On finding a specified electron affinity among films with (110) faces

The target is an electron affinity of 1.418 eV, with a tolerance of 0.100 eV, and the candidates are 11 films with (110) faces. Their electron affinity is calculated individually with HSE06 in VASP. The geometries on which these values rest were obtained by relaxation with PBEsol. For each candidate, the table below gives the band gap obtained in previous calculations.

```
candidate          crystal structure                     film  band gap (eV)
GaAgTe2(110)                   I-42d                   11.1 Å            2.0
SiGeSn(110)                     C2/m          7.9 Å, H-capped            2.3
Ga2Cu2Te3Se(110)                   –   8 Å, Se at the surface            1.7
AlAs(110)                zinc blende                   10.0 Å            1.4
AlN(110)                 zinc blende                    6.2 Å            3.7
YbH2(110)                       Pnma                    4.4 Å            3.8
VGaS4(110)                      Cmcm                   16.9 Å            1.5
Be5Sn5Sb6As4(110)                  –  11 Å, As at the surface            0.5
RbI(110)                   CsCl type                    9.2 Å            4.1
Pb4TeSe2S(110)                  P4mm                   12.3 Å            1.3
GeSn(110)                zinc blende         10.8 Å, H-capped            1.2
```

Within films with (110) faces, those with a larger band gap have in earlier results mostly shown a smaller electron affinity. The next candidate is chosen with this in mind. The first candidate is AlAs(110), whose electron affinity comes out as 4.418 eV. Since the value is too high, the search moves to a larger band gap and takes RbI(110) (4.1 eV), which yields 1.483 eV. Since this crystal matches the target of 1.418 eV, the search concludes with it.